Choosing the strain along [001] under uniaxial stress for a target band gap in GeO2 (rutile)

The task is to find the strain along [001] under uniaxial stress at which the band gap of GeO2 (rutile) reaches 3.36 eV, within 0.02 eV. We answer this with GLLB-SC calculations in GPAW 26.7.0. The crystal structures had been relaxed with PBEsol before these calculations. Runs can only be done at the following settings: -1.5, -0.75, 0, +0.75 and +1.5 %.

We start at −0.75 % and get 3.54 eV. Too high so far. To see which way the value moves, we try −1.5 % and get 3.64 eV. A straight line through the last two runs reaches the target at about +0.60 %. The nearest setting available is +0.75 %, which gives 3.35 eV. That is close enough to 3.36 eV, and the search ends after three runs.

All runs from this page are collected below, in the order in which they were done.

| strain (%) | band gap (eV) |
|---|---|
| −0.75 | 3.54 |
| −1.5 | 3.64 |
| 0.75 | 3.35 |